Searching crystals that contain boron for a given minimum direct gap

Which of 13 crystals that contain boron has a minimum direct gap of 1.71 eV, within 0.10 eV? This is answered by calculating the minimum direct gap of one candidate at a time, with HSE06@PBE in GPAW. All crystal structures in this set come from an earlier relaxation with PBE+D3(BJ). Each candidate's mean atomic mass was available from the start and is listed below.

| candidate | structure | mean atomic mass (u) |
|---|---|---|
| AlBPN | R3m | 20.7 |
| GaB3AsN3 | Pmm2 | 27.4 |
| AlB3P4 | Imm2 | 22.9 |
| Ga2B4P3N3 | Amm2 | 26.5 |
| InB5Sb3N3 | C2 | 48.0 |
| RbBH8O7 | P-1 | 12.7 |
| Al2B2PN3 | Pmm2 | 18.6 |
| GaB5P2N4 | Cm | 20.1 |
| MgB2I8 | P-3m1 | 96.5 |
| Al3B5N8 | Pm | 15.4 |
| Al3InB4N8 | Pmm2 | 21.9 |
| AlB3N4 | P-6m2 | 14.4 |
| AlB5Sb3N3 | C2 | 40.7 |

Within crystals that contain boron, previous results show an opposite trend between the two properties: as the mean atomic mass increases, the minimum direct gap mostly decreases. The next candidate is chosen with this in mind.

RbBH8O7 is calculated first, with a result of 6.18 eV. That is above the target. The next candidate therefore has a higher mean atomic mass: MgB2I8, at 96.5 u, which gives 1.75 eV. This is the crystal that was looked for, found after two runs.